**Screening crystals of space group R-3 for a target band gap**

Which of the 12 crystals of space group R-3 reaches a band gap of 4.5 eV, within 0.2 eV? We answer this by calculating candidates one at a time with HSE03 in VASP. The crystal structures were relaxed beforehand with PBEsol, a different method from the one used for these values. The mean atomic mass is already known for each candidate and is listed in the table below.

```json
[
  {"candidate": "Al3InO6", "mean atomic mass (u)": 29},
  {"candidate": "Sc2O3", "mean atomic mass (u)": 28},
  {"candidate": "Li3SbS3", "mean atomic mass (u)": 34},
  {"candidate": "Al3GaO6", "mean atomic mass (u)": 25},
  {"candidate": "SnPb6S7", "mean atomic mass (u)": 113},
  {"candidate": "SnPb6Te7", "mean atomic mass (u)": 161},
  {"candidate": "Ba2TaBiO6", "mean atomic mass (u)": 76},
  {"candidate": "MgTiB2O6", "mean atomic mass (u)": 19},
  {"candidate": "Li3SbSe3", "mean atomic mass (u)": 54},
  {"candidate": "SnPb6Se7", "mean atomic mass (u)": 137},
  {"candidate": "La2TiZnO6", "mean atomic mass (u)": 49},
  {"candidate": "TaNbAg2O6", "mean atomic mass (u)": 59}
]
```

For crystals of space group R-3, previous results suggest that the mean atomic mass and the band gap tend to move in opposite directions: a higher mean atomic mass mostly means a smaller band gap. The search makes use of this.

The first candidate is Li3SbSe3, and its band gap comes out as 2.1 eV. This falls short of the target. A candidate with a lower mean atomic mass is needed, and MgTiB2O6, with a mean atomic mass of 19 u, gives 4.4 eV. This crystal is the one we were looking for, so the search stops here.